At what pressure does the lattice parameter a of MoP (WC type) come to 3.2339 Å, within 0.0030 Å? Calculations with PBE in CP2K 2026.2 will settle this. It is worth stating the constraint explicitly: the only settings available for runs are 0, 2.5, 5 and 10 GPa.

The first calculation is done at 0 GPa. It gives 3.2472 Å. The value so far is too high. Since pressure usually shortens the lattice parameters, the next setting should lie on the side this indicates, and so we take 5 GPa, which gives 3.2182 Å. A straight line through the last two runs reaches the target at about 2.3 GPa. The nearest available setting is 2.5 GPa, and it gives 3.2323 Å. The run at 2.5 GPa gives 3.2323 Å, close enough to 3.2339 Å, and the search ends after three runs.